### Tuning the lattice parameter a of Al2PBr (R-3m) through the pressure

We seek the pressure at which Al2PBr (R-3m) attains a lattice parameter a of 3.675 Å, within 0.002 Å, using LDA calculations in SIESTA 5.4.2. Calculations are, however, available only at 0, 0.5, 1, 1.5 and 2 GPa, so the answer must be drawn from these settings alone.

Starting at 1.5 GPa, one obtains 3.683 Å. 2 GPa is the setting taken next. The reasoning is straightforward: the value is at present too high, and pressure usually shortens the lattice parameters. At 2 GPa the calculation gives 3.674 Å. As this is within the tolerance of the target, the search is complete, having required two runs in all. An interpolation between the calculated points puts the exact value of 3.675 Å at roughly 1.944 GPa.